Target: a lattice parameter c of 12.98 Å ± 0.03 Å for W2Te3Se (P3m1). Setting varied: pressure. Method: PBE+D3(BJ)-ATM, run in the unnamed plane-wave code. The accessible settings are limited to 0, 2, 4 and 6 GPa.

A first run at 4 GPa yields 13.13 Å.

So far the value is too high, and pressure usually shortens the lattice parameters. Hence the next run uses 6 GPa. Result: 12.99 Å.

The result is close enough to 12.98 Å, and the search is complete after two runs.